We sought the pressure at which the mean nearest-neighbour distance of CsGaSeO (Pmm2) reaches 2.252 Å, within 0.004 Å. The mean nearest-neighbour distance was calculated with PBEsol in VASP. Only 0, 1, 2 and 4 GPa are available as settings for the runs.

A first calculation at 2 GPa yields 2.263 Å. It is known that pressure usually brings the atoms closer together. The result so far was too high, so the next setting was 4 GPa. This gave 2.243 Å. No available setting reaches 2.252 Å within the tolerance. The two neighbouring settings 2 GPa and 4 GPa give results on either side of it. Of these, 4 GPa is closer, with 2.243 Å. Linear interpolation places the target at about 3.1 GPa.